For Au4NF (P-43m), the pressure was sought at which the density equals 12.482 g/cm³, within 0.060 g/cm³. The answer was obtained from PET-MAD-S 1.6 calculations in UPET 0.3.1. Calculations are restricted to the settings 0, 2.5, 5 and 10 GPa, and no others can be run.

First, a run at 0 GPa was made, giving 12.174 g/cm³. The run so far gave a value that is too low, and pressure raises the density. This points towards 5 GPa, which was run next and gave 12.806 g/cm³. By a linear estimate through the last two runs, about 2.4 GPa would be needed. At 2.5 GPa, the nearest setting available, 12.506 g/cm³ was obtained. The search was finished after three runs: at 2.5 GPa, 12.506 g/cm³ was obtained, which meets the target of 12.482 g/cm³.

Below, each of the runs is listed in the order in which it was done.

| pressure (GPa) | density (g/cm³) |
|---|---|
| 0 | 12.174 |
| 5 | 12.806 |
| 2.5 | 12.506 |